## Searching films that contain oxygen for a target electron affinity

Target: an electron affinity of 3.151 eV, within 0.100 eV. Candidates: 11 films that contain oxygen. I calculate them one by one with r2SCAN, in VASP. Earlier calculations give the band gap of each candidate:

```
candidate        crystal structure    film  band gap (eV)
FeHO2(100)                  Pmn2_1   8.3 Å            0.6
PbO2(001)                   rutile   8.5 Å            0.2
NaCoO2(11-20)                 R-3m  10.1 Å            0.5
InGaZnO4(11-20)                R3m   8.2 Å            1.9
ThGeO4(100)               I4_1/amd  10.9 Å            4.3
TaNO(110)                   P2_1/c  10.5 Å            2.1
Sr2TiSnO6(100)              P4/mbm   5.7 Å            3.2
TiZnO3(0001)                   R-3  13.8 Å            3.6
MgZnO2(11-20)                  R3m   4.9 Å            2.5
ZrO2(010)                   P2_1/c   7.8 Å            2.5
Li2SiO3(110)                Cmc2_1   9.2 Å            5.0
```

I rely on a trend seen in earlier results for films that contain oxygen: a larger band gap usually means a smaller electron affinity.

1. Starting with FeHO2(100): 5.267 eV.
2. The result is above the target, so the next pick has a larger band gap. That is MgZnO2(11-20), with 2.5 eV, and it gives 3.128 eV.

This crystal fits, which ends the search.